The pressure is to be found at which AlGaIn2O6 (R3) has a lattice parameter c of 14.0679 Å, within 0.0100 Å. Calculations are done with SevenNet-0+D3(BJ) in SevenNet. Calculations are possible at 0, 2, 4, 6 and 8 GPa and at no other setting.

The search begins at 0 GPa, which gives 14.1308 Å. So far the result is too high. It is known that pressure usually shortens the lattice parameters. The next setting was therefore 2 GPa, which gave 14.0644 Å. The target is reached within the tolerance, and the search is stopped.